The question was at which biaxial strain in the (001) plane the band gap of Cs2SnCl6 (Fm-3m) reaches 2.93 eV, within 0.01 eV. We answered it with rSCAN calculations in VASP. Structure relaxation had been done in advance, with PBEsol. Calculations could be set up at -3, -2, -1 and 0 % and at no other settings.

We started at 0 %, which gave 3.12 eV. After the first run at the end of the range gave too high a value, the only settings left were on one side of it. We ran −1 % next. The result was 3.06 eV.

The last two runs, joined by a straight line, pointed to about −3.2 %. The next run was at −3 %, the nearest available setting, and gave 2.93 eV. The value was within the tolerance, so we stopped after three runs.